The following question is considered: which of 11 crystals that contain hafnium has a volume per atom of 9.88 Å³, within 0.30 Å³? The volume per atom is obtained with r2SCAN in VASP 6.6.1, one candidate after another.

The candidates are listed below together with their mean atomic mass, which is already known.

| candidate | structure | mean atomic mass (u) |
|---|---|---|
| ZrHfTiN3 | P3m1 | 60 |
| HfMo3N4 | C2/m | 65 |
| ZrHf2TiO8 | P-42m | 52 |
| HfTiV2Si4 | Pm | 55 |
| HfSi | Pnma | 103 |
| HfTi4CN4 | R3m | 44 |
| ZrHfCoNi3Si4 | P2 | 62 |
| BaHfS3 | Pnma | 82 |
| ZrHfSiGeO8 | P2 | 42 |
| Sr3Sc2HfO9 | P-3m1 | 45 |
| HfPt4Ge | P-6m2 | 172 |

Earlier results for crystals that contain hafnium show that those with a higher mean atomic mass mostly have a larger volume per atom. This is used to guide the choice of candidates. The first candidate is HfPt4Ge, for which a volume per atom of 16.29 Å³ is obtained. Since the value exceeds the target, a candidate with a lower mean atomic mass is chosen, namely HfSi (103 u). The calculation yields 16.88 Å³. For HfSi, the result departs from the target instead of approaching it. The mean atomic mass therefore cannot be the sole guide, and the search goes on. A crystal with a lower mean atomic mass is needed because the last value is too high. The choice falls on ZrHfSiGeO8 (mean atomic mass 42 u), which gives 10.07 Å³. Since this value lies within the tolerance, the crystal is identified as the one that was sought, three runs having been made in all.